Searching among crystals that contain titanium for a given volume per atom

With PBE+U in VASP, the volume per atom of 11 crystals that contain titanium is calculated in turn to find one within 0.30 Å³ of 12.59 Å³.

The table lists the known mean atomic mass of every candidate.

| candidate | structure | mean atomic mass (u) |
|---|---|---|
| Ti4FeBi6O18 | Fmm2 | 61.70 |
| PbTiO3 | Amm2 | 60.61 |
| Eu2TiNi3 | P-3 | 87.98 |
| La3TiCr5O14 | P321 | 41.24 |
| TiSi3O8 | Cmmm | 21.68 |
| TiVCuO4 | C2/m | 32.34 |
| Sr2Ti2MnO7 | P-42_1m | 36.49 |
| Ba3Ti2MnO9 | P6_3/mmc | 47.11 |
| CsTiCoO4 | Cm | 43.39 |
| KTiMnO4 | Pmc2_1 | 29.41 |
| Sr3Ti2MnO9 | P6_3/mmc | 37.17 |

Earlier results for crystals that contain titanium show that those with a higher mean atomic mass mostly have a larger volume per atom. This guides the choice. The search starts with TiSi3O8: 8.77 Å³. That is too low, so a crystal with a higher mean atomic mass comes next: La3TiCr5O14, with 41.24 u. It gives 13.41 Å³. Linear estimate from the last two results: a mean atomic mass of about 37.78 u. Next is Sr3Ti2MnO9, nearest at 37.17 u, giving 12.33 Å³. Being close enough to 12.59 Å³, this crystal ends the search.